Target band gap for Al2CdS4 (I-4): search over isotropic strain

Calculations with PBEsol in the unnamed code are used to determine the isotropic strain at which the band gap of Al2CdS4 (I-4) equals 2.63 eV, within 0.02 eV. Calculations are available only at the following settings: 0, +0.75, +1.5, +2.25 and +3 %.

Starting at 0 %, the calculation returns 2.82 eV.

The first run used the extreme setting at one end of the available range, and its value was already too high. Only settings on one side of it could therefore bring the value down, and the next run used +1.5 %, which gave 2.63 eV.

The deviation from the target is within the tolerance. The search therefore ends.